Setting the thickness of a film with (10-11) faces to match a wanted density of states near the Fermi level for Y (hcp)

We want to find the thickness of a film with (10-11) faces at which Y (hcp) has a density of states near the Fermi level of 2.212 states/eV per atom, give or take 0.010 states/eV per atom. The runs use PBEsol in GPAW. Calculations are possible at 5.4, 8.2, 10.9 and 13.6 Å, and at no other settings.

To begin, we calculate at 13.6 Å. The result is 2.143 states/eV per atom. With the first run at the end of the range already too low, every remaining candidate lies on one side. The workflow picks 8.2 Å and obtains 2.219 states/eV per atom. This is within the tolerance of the target, so the search stops here.